### Setting the density of TaInO4 (Cmmm) through control of biaxial strain in the (100) plane

The question addressed here is at which biaxial strain in the (100) plane the density of TaInO4 (Cmmm) equals 7.97 g/cm³ to within 0.03 g/cm³. Calculations with PET-MAD-S 1.6 in UPET are used to answer it. The available runs are restricted to the settings -2, -1, 0, +1 and +2 %.

The initial run is made at 0 % and gives 8.10 g/cm³.

The last value was too high. Because stretching a crystal usually lowers its density, the search continued at +2 %, where the value is 7.85 g/cm³.

A linear estimate from the last two runs places the target near +1.0 %. The closest setting available, +1 %, yields 7.97 g/cm³.

This meets the target within the tolerance, and the search is concluded.

The following table summarises every run in the order in which it was carried out.

```
strain (%)  density (g/cm³)
0                      8.10
2                      7.85
1                      7.97
```